### Search over biaxial strain in the (110) plane for a target density in SiGe7 (P-43m)

The aim is to find the biaxial strain in the (110) plane that brings the density of SiGe7 (P-43m) to 4.868 g/cm³, within 0.010 g/cm³. We answer this with MACE-MPA-0 in MACE. The available settings are limited to -2, -1, 0, +1 and +2 %.

The first run, at -1 %, gives 4.933 g/cm³. The current value is too high. Since stretching a crystal usually lowers its density, the next run uses +1 % and gives 4.798 g/cm³.

From a straight line through the two most recent runs, the target lies at roughly 0.0 %. At 0 %, the closest available setting, we find 4.866 g/cm³. This lies within the tolerance of the target, and the search ends here.